### Search over pressure for a specified density of Fe2Ni5Ir (I4/mmm)

This entry records a search for the pressure at which Fe2Ni5Ir (I4/mmm) has a density of 11.330 g/cm³, to within 0.040 g/cm³. All runs use PBE in VASP. It should be recorded that runs were possible at 0, 4, 8 and 16 GPa and at no other settings.

At 0 GPa, the result was 10.582 g/cm³. Given that pressure raises the density, a value that is too low indicates on which side the next setting should lie. Accordingly, 8 GPa was chosen and gave 10.974 g/cm³.

According to a linear estimate based on the last two runs, the target lies at about 15.3 GPa. The nearest possible setting is 16 GPa, and it gave 11.323 g/cm³. The target is thus met within the tolerance, and the search concludes.